Goal: find which of 13 crystals of space group P-3m1 that contain cobalt has a volume per atom of 11.38 Å³, within 0.30 Å³. Candidates are calculated one at a time with PBE in VASP.

Each candidate's mean atomic mass is known beforehand:

| candidate | mean atomic mass (u) |
|---|---|
| Co2Ni9Pt | 70.1 |
| Co2PtSi6 | 53.5 |
| Co2NiSn6 | 98.8 |
| Ta2Co9W | 89.7 |
| Co3Ni2Ag | 67.0 |
| AlCo2Si2 | 40.2 |
| Co2NiRu3 | 80.0 |
| CoRh | 80.9 |
| Pr2Ho2Co2As5 | 100.4 |
| CoRu | 80.0 |
| Mn3Ga2Co6Ge | 60.9 |
| Fe5CoTe6 | 92.0 |
| MnFe3Co2 | 56.7 |

Earlier results for crystals of space group P-3m1 that contain cobalt show that those with a higher mean atomic mass mostly have a larger volume per atom. This guides the choice. Run 1, CoRh: 12.69 Å³. Since the value is too high, we pick Co2Ni9Pt, whose mean atomic mass is lower at 70.1 u. The result is 11.36 Å³. The target of 11.38 Å³ is met, and the search ends with this crystal.